This workflow looks for the shear strain between [11-20] and [1-100] that brings the mean nearest-neighbour distance of Ti2ReMoS8 (P3m1) to 2.387 Å, with a tolerance of 0.001 Å. The calculations use PBE+D3(BJ) in VASP 6.6.1. The set of settings for which runs can be carried out is fixed to 0, +2.25, +4.5 and +6.75 %.

The search starts at +4.5 %, where the result is 2.392 Å. The result lies above the target. With only one run, the direction is not yet known, so the next run is placed at 0 %. It gives 2.404 Å. A straight line through the last two runs reaches the target at about +6.4 %. The nearest available setting is +6.75 %, which gives 2.387 Å. With this result inside the tolerance, the workflow stops, having used three runs in total.